This search looks for the biaxial strain in the (10-10) plane that gives BN (wurtzite) a maximum zone-centre phonon frequency without LO shift of 1130 cm⁻¹, to within 2 cm⁻¹. Each run is a PBEsol calculation in VASP. The possible settings are -1, 0, +1 and +2 %. Values between them were not calculated.

At 0 %, the first result is 1116 cm⁻¹.
This falls short of the target. A second run is needed to find the direction. At -1 %, the value is 1131 cm⁻¹.
This is close enough to the target. The search took two runs in all.
Between the runs, an interpolation puts exactly 1130 cm⁻¹ at about -0.93 %.